The question is which pressure brings the volume per atom of CsBr (zinc blende) to 64.5 Å³, within 2.0 Å³. Calculations with PBE in the unnamed plane-wave code answer it. The available settings are limited to -1, 0, 1.8, 4.2, 9, 18, 30, 45 and 60 GPa.

Run 1 at 0 GPa yields 68.7 Å³.

Pressure lowers the volume per atom. With the value too high, the next run uses 1.8 GPa and gives 57.9 Å³.

Settings 0 GPa and 1.8 GPa are neighbours, and the target 64.5 Å³ falls between their results. Both lie outside the tolerance, so no setting is accepted. 0 GPa comes closest, with 68.7 Å³. By linear interpolation the target corresponds to roughly 0.7 GPa.